# Finding the biaxial strain in the (0001) plane that gives Al2GaInP4 (P3m1) a target band gap

The target here is a band gap of 2.24 eV for Al2GaInP4 (P3m1), accepted within 0.02 eV. Runs at different values of the biaxial strain in the (0001) plane are calculated with PBE0 in PySCF until one meets it. The calculations start from structures that were relaxed earlier with PBEsol. The set of settings for which runs can be carried out is fixed to -1.5, 0, +1.5 and +3 %.

Starting at 0 %, the calculation returns 2.63 eV.

This is above the target, and a single run does not show which way to move, so a second run is made at +1.5 %. It gives 2.44 eV.

A linear estimate from the last two results places the target near +3.1 %. The next run is therefore at +3 %, the closest setting available, and it gives 2.25 eV.

With this result inside the tolerance, the workflow stops, having used three runs in total.